**Picking one of the crystals of two elements by its maximum atomic spin moment**

The aim is to find, among 9 crystals of two elements, one with a maximum atomic spin moment of 2.157 μB, to within 0.070 μB. Candidates are calculated one after another with PBE, using SIESTA. For each candidate, the density of states near the Fermi level is already available from earlier work. The table lists them.

| candidate | DOS within 0.2 eV of the Fermi level (states/eV per atom) |
|---|---|
| MnMo (R-3m) | 1.24 |
| NiIr2 (CdI2 type) | 1.35 |
| MnSi (P2_13) | 0.61 |
| Ag3Mo (Fm-3m) | 1.30 |
| FeRh (CsCl type) | 0.97 |
| AlCo (Pmm2) | 0.76 |
| FeCo2 (CdI2 type) | 0.96 |
| NiPd (NiAs type) | 1.81 |
| FeCo (R-3m) | 1.08 |

To choose among the candidates, we use what earlier results show for crystals of two elements: a higher density of states near the Fermi level mostly comes with a smaller maximum atomic spin moment.

The search begins with FeCo, whose maximum atomic spin moment is 2.592 μB. Too high, so a higher density of states near the Fermi level is wanted next. MnMo, with 1.24 states/eV per atom, gives 2.194 μB. The result is within the tolerance. This is the crystal we were searching for.